**Screening crystals of space group Immm that contain carbon by mean nearest-neighbour distance**

The aim is to find which of 13 crystals of space group Immm that contain carbon has a mean nearest-neighbour distance of 2.232 Å to within 0.007 Å. Candidates are taken one at a time and calculated with PET-OMAD-S in UPET. The mean atomic mass is known beforehand for all candidates and is given in the following table.

```
candidate,mean atomic mass (u)
Zr2Nb3CN4,52.9
HfNb2C3,66.7
HfTa2V2C5,70.2
Zr3Hf2C2N3,69.7
ZrHf2C3,80.7
Ti2Nb3CN4,44.2
Ta2Nb3C5,70.1
KC,25.6
Ta3NbSiC3,87.5
Ti2VC3,30.5
Hf2Nb3CN4,70.4
LiC,9.5
TiNb2C3,45.0
```

Earlier results for crystals of space group Immm that contain carbon show that those with a higher mean atomic mass mostly also have a larger mean nearest-neighbour distance. We used this to guide the choice of candidates. We start with TiNb2C3, which gives 2.186 Å. Since the value is too low, the next choice is Zr2Nb3CN4, with a higher mean atomic mass of 52.9 u. Its result is 2.197 Å. A straight-line estimate through the latest two results gives a mean atomic mass of about 78.0 u. Of the candidates not yet calculated, ZrHf2C3 lies nearest, at 80.7 u, and yields 2.307 Å. A linear estimate from the last two results gives a mean atomic mass of about 61.7 u. The closest remaining candidate is HfNb2C3, at 66.7 u. It gives 2.237 Å. That matches the target of 2.232 Å, and the search stops after four runs.